The biaxial strain in its plane at which SbAsTe2Se (single layer) reaches a desired mean nearest-neighbour distance

At which biaxial strain in its plane does the mean nearest-neighbour distance of SbAsTe2Se (single layer) reach 2.94 Å, within 0.01 Å? Calculations with PBE in VASP 6.6.1 answer this. We can compute the crystal only at 0, +1.5, +3 and +6 %.

Starting at 0 %, we get 2.91 Å. The value so far is too low. Since stretching a crystal usually moves its atoms apart, the next run moves to +1.5 %, which gives 2.92 Å.

The last step went the right way but not far enough, so we move on to +6 %. It gives 2.97 Å. Fitting a straight line to the last two runs, we expect the target at about +3.3 %. The run at +3 %, the nearest setting, returns 2.94 Å. The value falls inside the tolerance around the target, which ends the search after four runs.